Which of 10 crystals of space group R-3m has a volume per atom of 26.2 Å³, within 0.4 Å³? We calculate the volume per atom for one candidate at a time with rev-vdW-DF2 in VASP 6.6.1. Each candidate comes with a known mean atomic mass, as listed below.

```
candidate   mean atomic mass (u)
AlS                         29.5
NiTe                        93.1
Ga4Te5Se                    99.6
NbS2                        52.3
Y2HfB6                      46.8
Ga2GeTe4                   103.2
KSbO2                       48.2
GaS                         50.9
GeBi2Sb2I2                 141.1
InS                         73.4
```

Among crystals of space group R-3m, a higher mean atomic mass has mostly gone together with a larger volume per atom in earlier results. This helps us decide which candidate to try. Y2HfB6 goes first, with a volume per atom of 11.2 Å³. That is too low, so next comes a crystal with a higher mean atomic mass: GeBi2Sb2I2, whose mean atomic mass is 141.1 u. It gives 33.5 Å³. Drawing a straight line through the last two points, we expect the target at a mean atomic mass of roughly 110.2 u. Ga2GeTe4, with 103.2 u, is nearest among those left. Its result is 27.2 Å³. A straight line through the last two results puts the target at a mean atomic mass of about 97.2 u. Of the candidates left, Ga4Te5Se comes nearest (99.6 u), and it gives 25.9 Å³. This is the crystal we were looking for, and the search ends here.